Crystals that contain niobium: selection by formation energy

Among 10 crystals that contain niobium, a crystal is sought whose formation energy equals -0.4684 eV/atom, within 0.1000 eV/atom. Each candidate is calculated in turn with PBEsol in GPAW. Known from earlier calculations, the volume per atom of the candidates is as follows.

```
candidate          volume per atom (Å³)
TiTaNb2 (P4mm)                    17.23
TiNbAl6 (C2/m)                    15.65
NbAlOs2 (Heusler)                 14.64
KNbO3 (R3m)                       12.81
HfNbO4 (Cmmm)                     12.13
ZrNbC2 (P4/mmm)                   11.75
Hf5NbC3 (P31m)                    15.64
Nb3Al2Mo3 (R32)                   15.89
NbW2Mo (P4mm)                     15.97
ZrNb3O8 (C222)                    12.20
```

Earlier results for crystals that contain niobium show that those with a larger volume per atom mostly have a higher formation energy, and this guides the choice.

The first candidate is TiTaNb2, with a calculated formation energy of 0.0350 eV/atom.

This is too high, so a crystal with a smaller volume per atom comes next: NbW2Mo, whose volume per atom is 15.97 Å³. It gives -0.0743 eV/atom.

Because the last result is too high, Hf5NbC3 is chosen next for its smaller volume per atom, 15.64 Å³. It yields -0.6412 eV/atom.

A linear estimate puts the target at a volume per atom of about 15.74 Å³. Of the remaining crystals, TiNbAl6 is nearest, at 15.65 Å³, and it yields -0.4163 eV/atom.

Since its value falls within the tolerance, this crystal is the one sought.